### Search among crystals that contain niobium for a target mean nearest-neighbour distance

Runs with WC in SIESTA are used to find a crystal with a mean nearest-neighbour distance of 1.987 Å, within 0.020 Å. There are 10 crystals that contain niobium to choose from, and they are calculated one at a time. For every candidate, the mean atomic mass is already known. It is given in the table below.

| candidate | mean atomic mass (u) |
|---|---|
| NbP (rock salt) | 61.94 |
| NbW2MoC4 (Pmm2) | 75.57 |
| Ta2NbP3 (Ima2) | 91.29 |
| LiNb2HO6 (R3) | 28.98 |
| NbSO (Cmmm) | 46.99 |
| TiNbV2O8 (Pm) | 30.89 |
| TaNbSb2 (Cm) | 129.34 |
| TaNbN2 (P-3m1) | 75.47 |
| NbMo7N8 (P3m1) | 54.79 |
| Ti2NbVO8 (C222) | 30.63 |

Within crystals that contain niobium, the mean nearest-neighbour distance is mostly larger where the mean atomic mass is higher. This rule from earlier results directs the search.

The search starts with TaNbSb2. The result is 2.789 Å. Too high a value calls for a lower mean atomic mass. The next candidate is NbSO, at 46.99 u. The result is 2.177 Å. This is above the target. The next crystal is LiNb2HO6, whose mean atomic mass of 28.98 u is lower. It gives 1.746 Å. A straight line through the last two results puts the target at a mean atomic mass of about 39.05 u. Among the remaining candidates, TiNbV2O8 comes nearest, at 30.89 u. It gives 1.922 Å. The mean atomic mass of the wanted crystal is expected between 30.89 u and 46.99 u. This follows from the results so far and the rule used in the search. No untried candidate falls between these values. The search closes after four runs. The nearest result is that of TiNbV2O8, at 1.922 Å.